# Which of the single layers has the wanted ionisation energy

Which of 11 single layers has an ionisation energy of 8.13 eV, within 0.08 eV? We calculate the ionisation energy with HSE03 in VASP 6.6.1, one candidate at a time. PBEsol provides the relaxed crystal structures that these calculations start from.

Earlier calculations give the band gap of each candidate, as the following table lists.

```
candidate,band gap (eV)
Sc2Se3,2.0
WO2,1.9
Sc2Te2Se,1.1
ZrHf2S6,1.7
ZrHf3Se7S,1.0
MoTe2,1.5
In2Se3,0.9
MgZnBrCl3,5.4
Sn3Se3S2O,1.8
TiCdBr6,2.4
ZrS3,1.8
```

Earlier results for single layers show that those with a larger band gap mostly have a higher ionisation energy, and this guides the choice of the next candidate. We begin with ZrHf3Se7S and obtain 5.92 eV. This is too low, so the next candidate has a larger band gap: TiCdBr6, with 2.4 eV. It gives 7.66 eV. Since the value is too low, we choose MgZnBrCl3, with a larger band gap of 5.4 eV. The calculation gives 8.17 eV. That matches the target of 8.13 eV, and the search stops after three runs.